Target mean nearest-neighbour distance among crystals that contain arsenic

Which of 14 crystals that contain arsenic has a mean nearest-neighbour distance of 2.370 Å, within 0.040 Å? Mean nearest-neighbour distance is calculated for one candidate at a time with SevenNet-l3i5+D3(BJ) in SevenNet 0.13.0.

Known values of mean atomic mass for all candidates:

| candidate | structure | mean atomic mass (u) |
|---|---|---|
| In2AsP | P-4m2 | 83.88 |
| In2SbAs | P-4m2 | 106.58 |
| BaHgAsF | P4/nmm | 107.96 |
| Al3AsP2 | P3m1 | 36.30 |
| AlIn2Sb2As | P3m1 | 95.84 |
| AlInAsP | Cc | 61.92 |
| Al4SbAs3 | Cm | 56.81 |
| AsPO4 | Pnma | 28.32 |
| Al2AsP | P-4m2 | 39.96 |
| AlGa2InSbAs3 | Cm | 78.47 |
| Al2AsPO8 | P222 | 23.99 |
| AlInAs2 | Pmn2_1 | 72.91 |
| GaInAsP | R3m | 72.61 |
| GaAlAs2 | Cm | 61.64 |

Among crystals that contain arsenic, a higher mean atomic mass has mostly gone with a larger mean nearest-neighbour distance in earlier results, and the search uses this. The search starts with AsPO4, which gives 1.594 Å. This is too low, so a crystal with a higher mean atomic mass is next: AlIn2Sb2As, with 95.84 u. It gives 2.648 Å. Fitting a straight line to the last two points gives a mean atomic mass of about 78.03 u. AlGa2InSbAs3, at 78.47 u, is the nearest match left. It yields 2.513 Å. Linear estimate from the last two results: mean atomic mass ≈ 60.07 u. Nearest remaining candidate: GaAlAs2 (61.64 u), result 2.458 Å. A straight line through the last two results puts the target at a mean atomic mass of about 34.71 u. Of the candidates left, Al3AsP2 comes nearest, at 36.30 u, and it gives 2.368 Å. This crystal fits the search, which ends after five runs.